## Finding the biaxial strain in the (001) plane that gives Rb2PbO3 (Cmc2_1) a chosen mean nearest-neighbour distance

The mean nearest-neighbour distance of Rb2PbO3 (Cmc2_1) is to be brought to 2.3361 Å, within 0.0020 Å, by choosing the biaxial strain in the (001) plane. PET-MAD-S 1.6 calculations in UPET 0.3.1 are used. Calculations are available only at -3, -2, -1 and 0 %.

The first run, at -1 %, gives 2.3285 Å. So far the value was too low. The search moved to 0 % because stretching a crystal usually moves its atoms apart. This run gave 2.3404 Å. The results for -1 % and 0 % lie on either side of the target of 2.3361 Å. These two settings are neighbours, so no setting between them is available. Neither result is within the tolerance. The nearer one is 0 %, at 2.3404 Å. A straight line between them gives about -0.4 %.